For Nb2AlC (P6_3/mmc), the strain along [0001] under uniaxial stress required to bring the volume per atom to 14.34 Å³, within 0.01 Å³, was established by a series of PET-OMAD-S calculations with UPET. No runs are possible at settings other than 0, +1.2, +2.4 and +3.6 %.

The first calculation, performed at +2.4 %, yielded 14.49 Å³. The value obtained so far was too high. Since stretching a crystal usually gives it more volume, the search moved to +1.2 %, which gave 14.41 Å³.

Linear estimation from the last two runs gives approximately +0.1 %. The calculation was therefore performed at 0 %, the nearest setting available, and gave 14.34 Å³. The deviation from the target of 14.34 Å³ is smaller than the tolerance, and the search was stopped at this point.